At what pressure does the lattice parameter a of Cs2Pb2I3Cl3 (Pmm2) come to 5.9890 Å within 0.0090 Å? I determined this with PBE calculations in GPAW 26.7.0. The available runs cover 0, 0.5, 1 and 1.5 GPa and nothing in between.

The first run, at 0 GPa, gives 6.0543 Å. At this point the value was too high, and it is known that pressure usually shortens the lattice parameters. Following that, I tried 1 GPa, which gave 5.9305 Å.

From a straight line through the last two runs I expect the target near 0.53 GPa, so I go to 0.5 GPa, the closest available. The result is 5.9905 Å. This lies close enough to the target of 5.9890 Å, and I stopped after three runs.